We want the pressure at which the minimum direct gap of BaGe3SnO9 (P-6c2) reaches 3.661 eV, within 0.030 eV. PBEsol calculations in VASP 6.6.1 answer this. The runs exist for 0, 4, 8 and 16 GPa, and for no other settings.

We begin with 0 GPa. This gives 3.039 eV. With the first run placed at the extreme end of the range and its result too low, the search could only move in one direction. 4 GPa was therefore tried next, giving 3.255 eV. We draw a straight line through the last two results. It hits the target near 11.5 GPa. We run at 8 GPa, the closest setting, and get 3.426 eV. Fit a straight line to the last two points. It predicts the target at about 13.5 GPa. At 16 GPa, the nearest setting, we obtain 3.671 eV. That is close enough to 3.661 eV, and we stop here after four runs.